### Which of the crystals that contain bromine has the maximum zone-centre phonon frequency without LO shift I was after

The question is which of 9 crystals that contain bromine has a maximum zone-centre phonon frequency without LO shift of 355 cm⁻¹, within 6 cm⁻¹. I calculated the maximum zone-centre phonon frequency without LO shift one candidate at a time with PBE+D3(BJ) in VASP 6.6.1. I collected the mean nearest-neighbour distance of the candidates from earlier calculations in this table:

| candidate | structure | mean nearest-neighbour distance (Å) |
|---|---|---|
| Cd2AsBr | R3m | 2.643 |
| MoAsBr | R3m | 2.566 |
| VSbBr8 | P2 | 2.481 |
| Zn2BrCl3 | P3m1 | 2.501 |
| LiBiBr4 | R-3m | 2.877 |
| Zn2PBr | R3m | 2.361 |
| CuAuBr2 | P-4m2 | 2.700 |
| TiPbBr6 | R3 | 2.581 |
| SbBrO | Pnma | 2.338 |

For crystals that contain bromine, earlier results show that those with a larger mean nearest-neighbour distance mostly have a lower maximum zone-centre phonon frequency without LO shift, so I used that to guide the choice.

I began with MoAsBr. Its maximum zone-centre phonon frequency without LO shift comes out at 308 cm⁻¹. To bring the value up, Zn2BrCl3 is chosen for its smaller mean nearest-neighbour distance (2.501 Å). Result: 267 cm⁻¹. That result for Zn2BrCl3 goes against the trend, so the mean nearest-neighbour distance alone doesn't decide it. I continued from this point. To bring the value up, Zn2PBr is chosen for its smaller mean nearest-neighbour distance (2.361 Å). Result: 353 cm⁻¹. This is the one, and the search ends here.